The question is at which strain along [11-20] under uniaxial stress the density of AlGa2AsN2 (P3m1) comes to 5.24 g/cm³, within 0.01 g/cm³. It was answered by calculations with PBEsol using VASP. No settings other than 0, +1.2, +2.4 and +3.6 % can be used in the calculations.

A first run was made at 0 % and gave 5.27 g/cm³. The result up to this point was too high. This, together with the fact that stretching a crystal usually lowers its density, led to +2.4 % being calculated next, and 5.21 g/cm³ was obtained. According to a straight line through the two latest results, the target lies at about +1.2 %. At +1.2 %, the nearest possible setting, 5.24 g/cm³ was obtained. This lies within the tolerance, and the search was ended after three runs.

The runs described above are listed in the following table in the order in which they were performed.

| strain (%) | density (g/cm³) |
|---|---|
| 0 | 5.27 |
| 2.4 | 5.21 |
| 1.2 | 5.24 |